## Searching among crystals of space group Cmmm that contain germanium for a target bulk modulus

Which of 11 crystals of space group Cmmm that contain germanium has a bulk modulus of 210.2 GPa, within 6.0 GPa? To answer this, the bulk modulus was calculated one candidate at a time using PET-OMAD-S in UPET 0.3.1. The following table summarises the volume per atom of each candidate as known from earlier calculations.

```
candidate   volume per atom (Å³)
TiNbGe2                    16.12
TaWGe4                     15.39
Si3GeO8                     8.24
SrHfCu8Ge2                 14.50
BaHfInGe2                  24.26
WSiGe                      14.14
Hf4Si3Ge                   17.47
Li7Ge2                     14.75
Ge3SnS4                    20.15
TaWSi2Ge2                  14.62
Ge3SnSe4                   22.64
```

Among crystals of space group Cmmm that contain germanium, previous results suggest that when the volume per atom is larger, the bulk modulus is mostly lower, so this relation was used to select candidates.

The first calculation was done for TiNbGe2, and the result is 136.4 GPa.

Because the last result is too low, WSiGe was taken next, as its volume per atom of 14.14 Å³ is smaller, and the calculation gives 201.3 GPa.

Since the result is too low, I chose a crystal with a smaller volume per atom next, namely Si3GeO8 (8.24 Å³), and it gives 268.6 GPa.

Over three runs, no crystal with the desired properties turned up. According to the guiding rule and the values computed along the way, the volume per atom of the wanted crystal ought to lie between 8.24 Å³ and 14.14 Å³, but none of the remaining candidates does. The nearest value we reached was WSiGe's, at 201.3 GPa.